Among 8 crystals of space group P-3m1 that contain sulfur, we want one whose minimum direct gap is 1.730 eV, within 0.040 eV. The minimum direct gap is calculated for each candidate in turn, with HSE06 in the unnamed plane-wave code. The crystal structures had been relaxed beforehand with rVV10.

We already have the mean atomic mass for all candidates, as shown in the table.

| candidate | mean atomic mass (u) |
|---|---|
| Sn3Se2S4 | 71.37 |
| Hf3SnS8 | 75.89 |
| ZrHf3S8 | 73.60 |
| Ge3Se2S4 | 56.01 |
| Hf3TiS8 | 69.98 |
| ZrSn3S8 | 58.65 |
| Zr3Se2S4 | 62.21 |
| HfSn4S10 | 64.93 |

The choice is guided by earlier results for crystals of space group P-3m1 that contain sulfur, where a higher mean atomic mass usually came with a larger minimum direct gap.

The first candidate is HfSn4S10, and its minimum direct gap comes out at 2.342 eV. Above target, so on to Ge3Se2S4, where the mean atomic mass is lower (56.01 u). It gives 1.066 eV. A straight line through the last two results puts the target at a mean atomic mass of about 60.65 u. Of the crystals left, Zr3Se2S4 comes nearest, at 62.21 u, and it gives 1.754 eV. That matches the target of 1.730 eV, and the search ends with this crystal.